Which of 13 crystals that contain niobium has a formation energy of -2.1558 eV/atom, within 0.0800 eV/atom? Candidates are calculated one after another with PBE in CP2K.

Known values of the mean nearest-neighbour distance from earlier calculations are collected for all candidates here.

| candidate | mean nearest-neighbour distance (Å) |
|---|---|
| TaNb3C4 (Pm-3m) | 2.24 |
| HfTi2Nb2N5 (R3m) | 2.18 |
| NbGaPb2O6 (Amm2) | 2.05 |
| Ta2Nb2SiC3 (R3m) | 2.27 |
| TaNb3AsP3 (Cm) | 2.55 |
| Zr4Nb2N3 (C2/m) | 2.23 |
| Ta5NbC2N4 (Cm) | 2.10 |
| NbWSi3Ge (Amm2) | 2.67 |
| HfTiNb2C4 (C2/m) | 2.22 |
| KNbO3 (cubic perovskite) | 2.18 |
| Nb2CoO6 (P4_2/mnm) | 2.01 |
| TiNbAl10 (P312) | 2.81 |
| NbCoRu2 (P4/mmm) | 2.71 |

In earlier results for crystals that contain niobium, crystals whose mean nearest-neighbour distance is larger mostly had a higher formation energy. The search follows this rule within the family.

Starting with Zr4Nb2N3 gives -1.1235 eV/atom.

Too high a value calls for a smaller mean nearest-neighbour distance. The candidate Nb2CoO6, with 2.01 Å, is calculated next and gives -2.2033 eV/atom.

The search ends here, since this crystal meets the target of -2.1558 eV/atom.